## Tuning the minimum direct gap of Ge2SiN4 (P2_1/m) by strain along [001] under uniaxial stress

The question is which strain along [001] under uniaxial stress gives Ge2SiN4 (P2_1/m) a minimum direct gap of 2.517 eV, within 0.010 eV. It was answered by calculations with PBE in GPAW 26.7.0. Bear in mind that we can only look at 0, +1, +2 and +3 %, since those are the settings for which runs can be done here.

The first run, at 0 %, gives 2.734 eV.
The first run sat at one end of the available settings and its value came out too high. That leaves only the settings on one side, so the next run uses +1 %, which gives 2.673 eV.
From the last two runs, a linear estimate places the target at about +3.6 %. At +3 %, the closest available setting, the result is 2.512 eV.
This is within the tolerance of the target, so the search stops here after three runs.